### A target density of states near the Fermi level among crystals that contain tantalum

Among 13 crystals that contain tantalum, we seek one with a density of states near the Fermi level of 0.101 states/eV per atom, allowing a deviation of 0.020 states/eV per atom. Each candidate is calculated separately with PW91, using Quantum ESPRESSO 7.5. The crystal structures used here had already been relaxed with PBE before these calculations were run.

For every candidate, the mean atomic mass is known in advance and is listed in the following table.

| candidate | mean atomic mass (u) |
|---|---|
| YTaS2 (R-3m) | 83 |
| Ta2W2C3N (Fmm2) | 97 |
| TaNb2WGe4 (R3m) | 105 |
| Ta2Mo2CN3 (P3m1) | 76 |
| TaWMo2 (Cmm2) | 139 |
| TiTa (CsCl type) | 114 |
| TaGe (P6_3/mmc) | 127 |
| Ta3W2C5 (Immm) | 97 |
| TaSiC2 (P6_3mc) | 58 |
| TaCrC2 (P-6m2) | 64 |
| TaNb2WC4 (R3m) | 75 |
| ScTaB4 (Pmmm) | 45 |
| TaWN2 (Pmc2_1) | 98 |

Since earlier results for crystals that contain tantalum show that those with a higher mean atomic mass mostly also have a higher density of states near the Fermi level, the mean atomic mass served as a guide in choosing the next candidate.

A first calculation, for Ta2Mo2CN3, returns 0.315 states/eV per atom. To bring the value down, the search turns to TaCrC2, which has a lower mean atomic mass of 64 u. Its result is 0.677 states/eV per atom. With TaCrC2, the result moved the wrong way despite the rule of thumb, so other factors besides the mean atomic mass play a part. The search is continued. To bring the value down, the search turns to ScTaB4, which has a lower mean atomic mass of 45 u. Its result is 0.112 states/eV per atom. This crystal is therefore the one the search was looking for, found after three runs.